# Al2SiO5 (P-1): adjusting strain along [001] under uniaxial stress to reach a set mean nearest-neighbour distance

Goal: a mean nearest-neighbour distance of 1.7183 Å (within 0.0010 Å) for Al2SiO5 (P-1), reached by changing the strain along [001] under uniaxial stress. Calculations were done with SevenNet-0+D3(BJ) in SevenNet. Only the settings -3, -1.5, 0, +1.5 and +3 % were available for the runs.

We started at +3 %, which gave 1.7335 Å. Because stretching a crystal usually moves its atoms apart and the last result was too high, the next setting followed directly: +1.5 %. Its run gave 1.7322 Å.

The change was in the right direction and not large enough, so the next run went further, to 0 %, giving 1.7260 Å. A linear estimate from the last two runs gave about -1.9 %. At -1.5 %, the nearest available setting, the result was 1.7189 Å. This was close enough to 1.7183 Å, which ended the search after four runs.

The runs described above are collected in the following table, in the order they were made.

```
strain (%)  mean nearest-neighbour distance (Å)
3                                        1.7335
1.5                                      1.7322
0                                        1.7260
-1.5                                     1.7189
```